We have 11 crystals that contain vanadium and want one whose maximum lasting d-shell moment is 0.305 μB, give or take 0.050 μB. We calculate the maximum lasting d-shell moment for one candidate after another with PBEsol+DMFT in w2dynamics 1.1.5 on the bands of Quantum ESPRESSO 7.5. We take the crystal structures as relaxed beforehand with PBEsol, and compute everything here on top of them. DMFT describes the paramagnet at 600 K. Earlier calculations already give the maximum instantaneous d-shell moment of each candidate, so we list them here.

| candidate | structure | max. instantaneous moment of a d shell (μB) |
|---|---|---|
| Ta3VCN3 | P3m1 | 1.72 |
| VZn3 | Fmmm | 3.17 |
| VCuO2 | P6_3/mmc | 1.81 |
| NbV3 | P4/mmm | 1.96 |
| Nb3VCN3 | P3m1 | 1.73 |
| V2AlFe3 | P4/mmm | 1.83 |
| VC | Cmcm | 1.75 |
| VWO4 | Pmn2_1 | 1.98 |
| V2ZnAl5 | Cmmm | 1.93 |
| VAl3 | I4/mmm | 1.84 |
| ZrV3C4 | Pm-3m | 1.74 |

Here the maximum instantaneous d-shell moment helps us. For crystals that contain vanadium, earlier results show that a larger maximum instantaneous d-shell moment mostly means a larger maximum lasting d-shell moment, so we pick candidates accordingly.

Our first calculation, for VC, gives a maximum lasting d-shell moment of 0.078 μB. That lands too low. We choose VAl3, which has a larger maximum instantaneous d-shell moment of 1.84 μB, and get 0.165 μB. A straight line through the last two results aims at a maximum instantaneous d-shell moment near 1.98 μB. So we run VWO4, whose maximum instantaneous d-shell moment of 1.98 μB is the closest left, and get 1.433 μB. That is too high, so we pick a crystal with a smaller maximum instantaneous d-shell moment: V2ZnAl5, at 1.93 μB, which gives 0.389 μB. We stop the search at this point. Every result so far, read together with the search rule, points to a maximum instantaneous d-shell moment from 1.84 μB to 1.93 μB. None of the remaining candidates sits in that interval. Of everything we computed, V2ZnAl5 comes closest with 0.389 μB.